Goal: a band gap of 2.01 eV for ZnS (P6_3mc), within 0.01 eV, by choice of biaxial strain in the (11-20) plane. The runs are done with PBEsol in Quantum ESPRESSO. The calculations can be set up for the following settings and no others: -0.5, 0, +0.5 and +1 %.

The first run, at 0 %, gives 2.13 eV. The result exceeds the target. A second run at +1 % is needed to see the trend, and it yields 2.01 eV. This falls within the tolerance. The search is complete after two runs.